Finding the thickness of a film with (10-10) faces that gives CoS (NiAs type) a chosen density of states near the Fermi level

At which thickness of a film with (10-10) faces does the density of states near the Fermi level of CoS (NiAs type) reach 1.116 states/eV per atom, to within 0.010 states/eV per atom? Calculations with LDA in VASP are used to find out. Before these calculations, the structures were relaxed with r2SCAN. The choice of settings is limited to 5.7, 8.6, 11.4 and 14.3 Å, and no further values can be calculated.

At 11.4 Å, the starting point, the result is 0.904 states/eV per atom. Too low, then. Since one run alone does not indicate the direction, we make a second at 8.6 Å and obtain 1.000 states/eV per atom.

The last step helped but did not reach the target. The next run, further along at 5.7 Å, gives 1.109 states/eV per atom. That is close enough to the target to count, and the search ends here.